## Matching a target electron affinity within films that contain zirconium

Goal: among 11 films that contain zirconium, find one whose electron affinity is 1.8 eV, allowing 0.1 eV either way. We run HSE06@PBE in GPAW 26.7.0 for one candidate at a time. The crystal structures had been relaxed with PBEsol before these calculations.

For each candidate, the band gap is already known from earlier calculations:

<table>
<tr><th>candidate</th><th>crystal structure</th><th>film</th><th>band gap (eV)</th></tr>
<tr><td>ZrHfSO3(010)</td><td>–</td><td>10 Å, S at the surface</td><td>3.7</td></tr>
<tr><td>Li2ZrN2(10-11)</td><td>P-3m1</td><td>10.0 Å</td><td>2.4</td></tr>
<tr><td>Zr5Si5Se4O16(001)</td><td>–</td><td>13 Å, Se at the surface</td><td>1.4</td></tr>
<tr><td>BaLa2ZrO6(001)</td><td>P2_1/c</td><td>6.0 Å</td><td>4.2</td></tr>
<tr><td>ZrSO(001)</td><td>P2_13</td><td>8.5 Å</td><td>3.3</td></tr>
<tr><td>Zr3Sn3Te2S10(110)</td><td>–</td><td>8 Å, Te at the surface</td><td>1.1</td></tr>
<tr><td>MgZr2O5(001)</td><td>Cmcm</td><td>10.4 Å</td><td>5.3</td></tr>
<tr><td>Zr3Hf3S4O8(001)</td><td>–</td><td>8 Å, S at the surface</td><td>3.4</td></tr>
<tr><td>ZrGeTe4(110)</td><td>Cmc2_1</td><td>3.8 Å</td><td>1.8</td></tr>
<tr><td>Cs2ZrI6(111)</td><td>Fm-3m</td><td>6.7 Å</td><td>3.2</td></tr>
<tr><td>ZrHfO4(100)</td><td>Pmmn</td><td>3.6 Å</td><td>5.5</td></tr>
</table>

To choose among the candidates, we lean on earlier results for films that contain zirconium. In those, a larger band gap mostly came with a smaller electron affinity. The first candidate is Zr5Si5Se4O16(001), and its electron affinity comes out as 3.6 eV. That is too high. The next candidate, Zr3Hf3S4O8(001), has a larger band gap (3.4 eV) and gives 4.2 eV. For Zr3Hf3S4O8(001), the value went the wrong way despite the rule of thumb. Clearly the band gap does not tell the whole story, but we keep going. To bring the value down, we choose a crystal with a larger band gap, namely ZrHfO4(100) (5.5 eV). The result is 1.8 eV. This crystal meets the target of 1.8 eV within the tolerance, and the search ends.